At which biaxial strain in the plane normal to [001] does the shortest interatomic distance of La2O3 (P-3m1) reach 2.304 Å, within 0.003 Å? Runs with PBEsol in the unnamed code answer this. The available settings are -3.39, -2.38, -2.31, 0, +0.13 and +1.95 %. No other setting can be run.

A first run at 0 % yields 2.349 Å. It is known that stretching a crystal usually moves its atoms apart. Because the current value is too high, the next run used −2.31 % and obtained 2.311 Å. The last two runs, joined by a straight line, point to about −2.736 %. At −2.38 %, the nearest available setting, the result is 2.310 Å. The result moved the right way, though not far enough. At −3.39 %, the next run gives 2.294 Å. The search ends without a match. The target of 2.304 Å lies between the results for −3.39 % and −2.38 %, which are adjacent settings, yet both miss the tolerance. Of the two, −2.38 % comes closest with 2.310 Å. Linear interpolation puts the target near −2.759 %.